## Searching crystals of three elements for a target effective hole mass

We want to find, among 14 crystals of three elements, one with an effective hole mass of 2.0 mₑ, give or take 0.1 mₑ. Candidates are calculated one after another with PBE in VASP 6.6.1.

From previous calculations, the minimum direct gap of each candidate is as follows.

\begin{tabular}{lrr}
\hline
candidate & structure & minimum direct gap (eV) \\
\hline
Lu4Te3O3 & Cm & 0.97 \\
SrZn2N2 & P-3m1 & 0.43 \\
Y2Te2O & P-6m2 & 0.89 \\
GeSnO3 & C2/c & 1.71 \\
Ba2NF & P-3m1 & 1.65 \\
K3NaH4 & Pmmm & 2.96 \\
LiBS2 & R3m & 1.15 \\
Y2InN3 & I4/mmm & 0.84 \\
ZrGeO4 & P2\_1/c & 2.39 \\
Mg5ZnSe6 & Cmmm & 0.76 \\
KNiO2 & I-42d & 0.51 \\
HfCu4S4 & I-42m & 1.48 \\
Zn2Al2O5 & P6\_3/mmc & 1.99 \\
YGa2N3 & P-3m1 & 1.39 \\
\hline
\end{tabular}

For crystals of three elements, previous results suggest that the effective hole mass is usually larger when the minimum direct gap is larger. This steers the search. A first calculation, for GeSnO3, yields an effective hole mass of 1.3 mₑ. The value falls short of the target, which points to a larger minimum direct gap. The next candidate is ZrGeO4, with 2.39 eV, giving 1.9 mₑ. This crystal is the one sought, which ends the search after two runs.